# Tuning the minimum direct gap of MgO (rock salt) by strain along [001] under uniaxial stress

At what strain along [001] under uniaxial stress does the minimum direct gap of MgO (rock salt) reach 4.561 eV, within 0.020 eV? Calculations with WC in PySCF 2.15.1 were used to find out. The crystal structures were relaxed beforehand with r2SCAN, a different method from the one used for the values here. Calculations are available only at the following settings: -2, -1, 0, +1 and +2 %.

The search begins at 0 %, which gives 4.595 eV.

The result lies above the target. To learn which way to move, a second run was made at +1 %, and it gives 4.519 eV. No setting reaches the target within the tolerance. The target of 4.561 eV lies between the results for 0 % and +1 %, which are neighbours, but neither is close enough. The nearer one is 0 %, with 4.595 eV. A straight line between the two results would hit the target at about +0.4 %.